Which of the crystals with the half-Heusler structure has the wanted volume per atom

This search runs through 9 crystals with the half-Heusler structure, one calculation at a time, until one has a volume per atom of 20.5 Å³, within 0.4 Å³. All calculations use PBEsol in VASP. The mean atomic mass of every candidate is already known and is listed in the table below.

| candidate | mean atomic mass (u) |
|---|---|
| MgPdBi | 113.23 |
| CePdSn | 121.75 |
| CoMoSi | 60.99 |
| MgAgP | 54.38 |
| CoWSi | 90.29 |
| ZnAlPt | 95.81 |
| LiAuSb | 108.56 |
| InAgSn | 113.80 |
| HfInAu | 163.43 |

Earlier results for crystals with the half-Heusler structure show that those with a higher mean atomic mass mostly have a larger volume per atom as well. This trend guides the choice among the candidates.

We start with CoMoSi. Its volume per atom is 13.8 Å³. This is too low, so the next candidate should have a higher mean atomic mass: CePdSn, with 121.75 u. It gives 24.2 Å³. Joining the last two results with a straight line points to a mean atomic mass near 100.13 u. The closest remaining candidate is ZnAlPt, at 95.81 u, which yields 17.0 Å³. A straight line through the last two results puts the target at a mean atomic mass of about 108.42 u. Of the candidates left, LiAuSb comes nearest (108.56 u), and it gives 21.1 Å³. After four runs, the search comes up empty. The results point to a mean atomic mass somewhere between 95.81 u and 108.56 u for the wanted crystal, but no remaining candidate has one there. The nearest was LiAuSb, at 21.1 Å³.